For BaSe (rock salt), we want a band gap of 1.71 eV (within 0.01 eV) and ask which pressure gives it. Calculations with WC in Elk 10.4.9 were used to find out. Before these calculations, the crystal structures had been relaxed with PBEsol. The calculations could be done at 0, 1.5, 3 and 6 GPa only.

The first run, at 0 GPa, gives 1.83 eV.

The value from the first run, at the extreme setting, was too high. With only one direction left to go, we moved on to 3 GPa. This run gave 1.71 eV. This is close enough to 1.71 eV, and we are done after two runs.